This search looked for the share of Ag replaced by Pt that gave Ag (fcc) a lattice parameter a of 4.00 Å, within 0.01 Å. The lattice parameter a was calculated with SevenNet-l3i5, using SevenNet 0.13.0. Runs were possible only at the settings 0, 25, 75 and 100 %, so the calculations were limited to these values.

At 25 %, the first calculation gave 4.10 Å. The value was above the target. Since one run could not show the direction, a second run was made at 100 %, which gave 3.98 Å. The target lay between the results at 25 % and 100 %, so the next run was at 75 %, between the two. It gave 4.01 Å. This met the target of 4.00 Å within the tolerance, so the search was complete.